**Crystals that contain molybdenum and the search for a wanted density of states near the Fermi level**

Among 10 crystals that contain molybdenum, we seek a density of states near the Fermi level of 0.634 states/eV per atom, allowing a deviation of 0.010 states/eV per atom. Calculations with optB88-vdW in Quantum ESPRESSO 7.5 proceed one candidate at a time. All structures enter these calculations after a prior relaxation with PBEsol. Before any calculation, we have the mean atomic mass of every candidate, as follows.

| candidate | mean atomic mass (u) |
|---|---|
| Ti3MoSi4 (Pmmm) | 43.99 |
| NbMo (Cmme) | 94.43 |
| W2Mo3N5 (P-6m2) | 72.56 |
| TiMo3N4 (R-3m) | 48.97 |
| Zr2Mo3N5 (P-6m2) | 54.03 |
| Ru2Mo3N5 (P-6m2) | 56.00 |
| W2Mo5 (C2/m) | 121.06 |
| Ru3Mo3P2 (Pm) | 81.63 |
| Nb2Mo3N5 (P-6m2) | 54.37 |
| RuMo (WC type) | 98.51 |

Earlier calculations on crystals that contain molybdenum reveal a trend: the crystals with a higher mean atomic mass mostly show a higher density of states near the Fermi level as well. The search follows this trend. The first candidate is Ti3MoSi4, and its density of states near the Fermi level comes out as 0.605 states/eV per atom. Too low a value calls for a higher mean atomic mass. With 48.97 u, TiMo3N4 fits, and its calculation yields 0.557 states/eV per atom. Against the rule of thumb, the result for TiMo3N4 moves away from the target. The mean atomic mass is thus only part of the picture, and we go on. We are below the target and move to Ru2Mo3N5, whose mean atomic mass of 56.00 u is higher. This gives 0.638 states/eV per atom. The result meets the target of 0.634 states/eV per atom, so this crystal is the one sought.